**The share of In replaced by Al at which In2CdO4 (spinel) attains a given mean nearest-neighbour distance**

Which share of In replaced by Al brings the mean nearest-neighbour distance of In2CdO4 (spinel) to 2.023 Å, within 0.009 Å, was established by successive PBE calculations with VASP 6.6.1. Calculations are available only at 0, 25, 50, 75 and 100 %, so the search is confined to these settings.

The value obtained at 75 %, the starting point, is 2.004 Å. The result lies below the target. To find out which way to go, a further run at 50 % was performed, which gives 2.026 Å. This is close enough to the target of 2.023 Å, and the search ended after two runs.